This entry searches 14 crystals that contain tin for one with an effective hole mass of 0.845 mₑ, within 0.070 mₑ. Each candidate is calculated in turn with PBEsol in GPAW. Earlier calculations already give the minimum direct gap for every candidate, as listed here.

```
candidate            minimum direct gap (eV)
Sr2HfSnO6 (Fm-3m)                       4.02
Sn2Pb4Bi2O13 (Imm2)                     1.39
TiSnS4 (I-4)                            1.22
Si2GeSnO8 (Cmm2)                        2.38
SnSiO4 (P321)                           2.26
Rb2SnPbI6 (P4/mmm)                      0.52
Hf2GeSnO8 (Cmm2)                        2.44
Ba3TiSn2O9 (P4/mmm)                     1.80
Hf3SnO8 (I-42m)                         3.83
HfAl2SnO6 (R3)                          2.91
BaSnPCl (R3m)                           1.10
Cs2GeSnCl6 (P4/m)                       0.48
Si3SnC4 (Amm2)                          1.26
Si5SnC6 (Pm)                            1.10
```

In earlier results for crystals that contain tin, the ones with a larger minimum direct gap mostly had a larger effective hole mass as well. This serves as a guide for the search. The first candidate is SnSiO4, and its effective hole mass comes out as 1.526 mₑ. To bring the value down, a crystal with a smaller minimum direct gap is needed. BaSnPCl, with a minimum direct gap of 1.10 eV, gives 0.853 mₑ. That matches 0.845 mₑ within the tolerance, so this crystal is the one sought, found after two runs.